We want to find the biaxial strain in the (001) plane at which CsPbBr3 (Pnma) has an in-plane stress of -0.8 GPa, to within 0.1 GPa, using PBEsol calculations in Quantum ESPRESSO. Calculations are available only at the following settings: -2.4, -1.2, +1.2 and +2.4 %.

The search opens with a run at +1.2 %, which gives 0.3 GPa. With the result too high, we can rely on a simple physical fact: more stretching needs more tensile stress. The setting that this suggests next is -1.2 %, and it gives -0.4 GPa. Following a straight line through the previous two results leads to about -2.6 %, so the next run is at -2.4 %. It gives -0.8 GPa. Since this agrees with -0.8 GPa within the tolerance, the search is complete after three runs.